### Matching of a target mean nearest-neighbour distance within a set of crystals that contain aluminium

A mean nearest-neighbour distance of 2.80 Å, within 0.03 Å, is sought among 8 crystals that contain aluminium. For this purpose, the candidates are calculated individually with VASP at the PBEsol level.

The candidates are listed below together with their mean atomic masses, which are known in advance.

```
candidate   structure  mean atomic mass (u)
Hf2AlCu        P4/mmm                   112
Al4Ni3Pt           Pm                    60
YTi2AlN4        P-42m                    33
Al4Co4NiRu     P4/mmm                    50
Al2Cd4AuIr        R3m                   112
LaAl2BiO6      P4/mmm                    50
Al5GaAs2P4         Cm                    40
AlGa3InN5        P2/m                    42
```

In earlier results for crystals that contain aluminium, the mean atomic mass and the mean nearest-neighbour distance mostly increase together. This relation, limited to crystals that contain aluminium, served as a guide in the search.

Starting with Al5GaAs2P4, a value of 2.38 Å is obtained. Since the value is too low, the search moves to a higher mean atomic mass. For Al4Ni3Pt, with 60 u, 2.43 Å is obtained. As the value falls short of the target, a candidate with a higher mean atomic mass is chosen, namely Hf2AlCu (112 u), which yields 2.82 Å. As this value lies within the tolerance of the target, the search among the crystals was concluded with this candidate.